Among 9 crystals of space group I-4m2, one with a mean nearest-neighbour distance of 1.9896 Å (tolerance 0.0300 Å) is sought. Candidates are calculated one after the other with PBE in VASP. For all candidates, the mean atomic mass is known in advance. The values are as follows.

| candidate | mean atomic mass (u) |
|---|---|
| In3Sb2P | 103.16 |
| ErNbO4 | 54.03 |
| In3Sb2As | 110.48 |
| AlIn2SbN2 | 67.73 |
| BaCoCuAs2 | 81.93 |
| NbVO4 | 34.64 |
| In3Sb2N | 100.33 |
| BaGaCuP2 | 66.51 |
| MnCuSb | 80.08 |

For crystals of space group I-4m2, previous results indicate that the mean nearest-neighbour distance is mostly larger where the mean atomic mass is higher. This trend is used to choose candidates.

The first candidate is ErNbO4, and its mean nearest-neighbour distance comes out as 2.0222 Å. To bring the value down, we go to a lower mean atomic mass. The candidate NbVO4, at 34.64 u, gives 1.9874 Å. This crystal therefore meets the requirement, which completes the search.